### Selecting among crystals that contain ruthenium by mean nearest-neighbour distance

To find a crystal with a mean nearest-neighbour distance of 2.4200 Å within 0.0100 Å among 15 crystals that contain ruthenium, candidates are calculated one after another with PET-OMat-S in UPET. The mean atomic mass of each candidate is already known and listed below.

| candidate | mean atomic mass (u) |
|---|---|
| Ni2Ru2SiGe (P-6m2) | 70.0 |
| AlRuSb2O6 (C2/m) | 46.8 |
| CoRu2Mo (P-6m2) | 89.3 |
| TiAlNiRu (P4mm) | 58.7 |
| TiCuRu2 (P4/mmm) | 78.4 |
| La2Ru2I (P6_3/mmc) | 121.4 |
| Rh3Ru (Cu3Au type) | 102.5 |
| Co2RuMo3Si3 (P3m1) | 65.7 |
| TaRu2W (Pmmm) | 141.7 |
| NiRuSi (half-Heusler) | 62.6 |
| IrRu3Si4 (Pm) | 76.0 |
| Ga2RhRu (P4/mmm) | 85.9 |
| NiRu3 (Immm) | 90.5 |
| CoNiRu2 (P-6m2) | 79.9 |
| RhRu3 (P-6m2) | 101.5 |

Earlier results show a trend among crystals that contain ruthenium: the mean atomic mass and the mean nearest-neighbour distance mostly rise together, so a higher mean atomic mass points to a larger mean nearest-neighbour distance. The candidates are chosen accordingly.

First, Co2RuMo3Si3 is calculated, giving a mean nearest-neighbour distance of 2.4020 Å.

A value that is too low calls for a higher mean atomic mass, so Ni2Ru2SiGe, whose mean atomic mass is 70.0 u, is calculated next, giving 2.4259 Å.

This crystal meets the target of 2.4200 Å, so the search ends after two runs.